**GeS (rock salt): setting the volume per atom by means of share of S replaced by Te**

The aim is to find the share of S replaced by Te at which the volume per atom of GeS (rock salt) reaches 19.9 Å³, within 0.3 Å³. This is determined by calculations with PET-MAD-S 1.6 in UPET 0.3.1. Runs can be carried out at 0, 25, 50, 75 and 100 % only.

The search begins at 100 %, where the result is 26.6 Å³.

With the first run placed at the limit of the range and its value above the target, the choice of direction is fixed. The workflow proceeds to 50 %, for which the result is 23.6 Å³.

The direction of the last step was correct, though the target was not yet reached. A run at 25 %, further along, yields 21.9 Å³.

The change was in the correct direction but insufficient. Continuing to 0 % gives 19.9 Å³.

This value agrees with the target of 19.9 Å³ within the tolerance, so no further run is required.

The runs described above are listed below in the order in which they were performed.

| share replaced (%) | volume per atom (Å³) |
|---|---|
| 100 | 26.6 |
| 50 | 23.6 |
| 25 | 21.9 |
| 0 | 19.9 |